The question is at which biaxial strain in the (001) plane the volume per atom of ZrTi2PtSi4 (Pm) reaches 15.695 Å³, within 0.007 Å³. Calculations with PET-OMat-S in UPET answer it. The permitted settings are -1.5, -1, -0.5 and 0 %. Runs at other settings are not possible.

The search starts at -1 %. The value there is 15.732 Å³. It is known that stretching a crystal usually gives it more volume. The value reached so far is too high. The next run therefore uses -1.5 %. Its result is 15.691 Å³. This value counts as a match for the target of 15.695 Å³. The search ends here.